At which pressure does the volume per atom of BaAl2SnO6 (R32) come to 10.61 Å³, within 0.02 Å³? This was answered with PBEsol calculations in VASP. Runs were possible only at 0, 2.5, 5 and 7.5 GPa.

Run 1 was made at 0 GPa and gave 11.07 Å³. The last value came out too high. As pressure lowers the volume per atom, the appropriate side was clear, and 2.5 GPa produced 10.90 Å³. A straight line through the two latest runs gave about 6.8 GPa for the target, so the next run was at 7.5 GPa, the closest available. It gave 10.60 Å³. The tolerance was met at this point, and the search for 10.61 Å³ was complete.